The electronic permittivity of crystals of space group P-3m1: a search for a given value

Among 10 crystals of space group P-3m1, a crystal with an electronic permittivity of 5.48 within 0.20 is sought. The candidates are calculated one after another with r2SCAN+D3(BJ) in the unnamed plane-wave code. The band gap of each candidate, known from earlier calculations, is listed in the following table.

| candidate | band gap (eV) |
|---|---|
| BaSrCa2Nb2O9 | 3.62 |
| Ba2SrCaNb2O9 | 3.45 |
| SnSeS | 1.23 |
| Ba3SrNb2O9 | 3.46 |
| ZrHf2S6 | 1.22 |
| Y2O3 | 4.71 |
| SrCa3Nb2O9 | 3.51 |
| AlGaAg2O4 | 1.34 |
| WSeS | 0.97 |
| Sc2InN3 | 1.40 |

For crystals of space group P-3m1, it is known from earlier results that the electronic permittivity is mostly lower where the band gap is larger. This relation served as a guide in the search.

The search is begun with Ba3SrNb2O9, giving 4.26. The value is too low, and Ba2SrCaNb2O9, having a smaller band gap of 3.45 eV, is therefore examined. It gives 4.19. The result for Ba2SrCaNb2O9 moved away from the target, contrary to the rule of thumb, so the band gap alone does not decide the outcome. The search is nevertheless continued. To raise the result, a crystal with a smaller band gap is selected: AlGaAg2O4 (1.34 eV). Its calculation yields 5.45. This crystal is therefore the one that was sought, and the search was concluded after three runs.